Calculations with AM05 in SIESTA were used to find the strain along [110] under uniaxial stress that brought the minimum direct gap of MgSiP2 (I-42d) to 1.307 eV, within 0.008 eV. We could run the calculations at -2, -1, 0, +1 and +2 %, and at no other settings.

Started at 0 %. Result: 1.239 eV.

Too low. With only one point the direction was not known, so a second run followed at +1 %, giving 1.191 eV.

The last two results, joined by a straight line, put the target near -1.4 %. The next run was at -1 %, the closest available, and gave 1.283 eV.

Since the last step had not gone far enough, the next run went further, to -2 %, and gave 1.321 eV.

Between the neighbouring settings -2 % and -1 % the result crossed the target, 1.307 eV, but neither run landed within the tolerance. Best result: -2 %, giving 1.321 eV. A straight-line estimate placed the target near -1.6 %.